This memo records a search for the share of Cu replaced by Pt at which Cu (fcc) has a volume per atom of 14.958 Å³, within 0.200 Å³, using PBEsol in VASP. Only the settings 0, 25, 50, 75 and 100 % can be run.

Starting at 50 %, the calculation gives 13.274 Å³.

With the value too low and no direction yet known, the next setting is 75 %. Result: 14.175 Å³.

A straight line through the last two runs reaches the target at about 97 %. The nearest available setting is 100 %, which gives 15.013 Å³.

This satisfies the tolerance, so no further runs are needed. Total: three runs.